Search over strain along [010] under uniaxial stress for a target effective electron mass in HfO2 (P2_1/c)

This report covers a search for the strain along [010] under uniaxial stress that gives HfO2 (P2_1/c) an effective electron mass of 1.93 mₑ within 0.04 mₑ, based on PBE calculations in VASP. The search is confined to -2, -1, 0, +1 and +2 %, since runs are possible at these settings only.

A first run at 0 % gives a value of 1.44 mₑ. The value falls short of the target. To establish which way to go, a run at -1 % follows. It gives 1.65 mₑ. By a linear estimate the target lies at about -2.3 %. The nearest setting, -2 %, is run next and gives 1.96 mₑ. The search ends here, since the result is close enough to the target. Total: three runs.